## Which biaxial strain in the (001) plane gives the wanted maximum zone-centre phonon frequency without LO shift for Hf2GeSnO8 (Cmmm)

The task is to find the biaxial strain in the (001) plane at which the maximum zone-centre phonon frequency without LO shift of Hf2GeSnO8 (Cmmm) reaches 762.5 cm⁻¹, within 1.0 cm⁻¹. Calculations with PBEsol in VASP answer it. Settings are fixed in advance. They are -0.5, 0, +0.5 and +1 %, and runs are possible at these only.

The search starts at +0.5 %. The result is 771.8 cm⁻¹. Too high so far. To find the direction, the next run is at -0.5 %. The result is 790.5 cm⁻¹. The last two runs define a straight line. It meets the target near +1.00 %. The run is made at +1 %, the nearest setting, and gives 762.6 cm⁻¹. This lies within the tolerance. The search took three runs.